Our aim is a bulk modulus of 157.43 GPa for InAlN2 (R3m), within 0.90 GPa, by choosing the biaxial strain in the (0001) plane. We find the right setting through PBEsol calculations done with Quantum ESPRESSO. Only the following settings can be computed: -1, -0.5, 0, +0.5 and +1 %.

We start with 0 % and obtain 162.36 GPa. The value is above the target. With only one run we cannot yet tell the direction, so we try -1 % next, which gives 171.93 GPa. Fitting a straight line to the last two points, we expect the target at roughly +0.52 %. The closest available choice, +0.5 %, yields 157.68 GPa. This is within the tolerance, so the search ends here.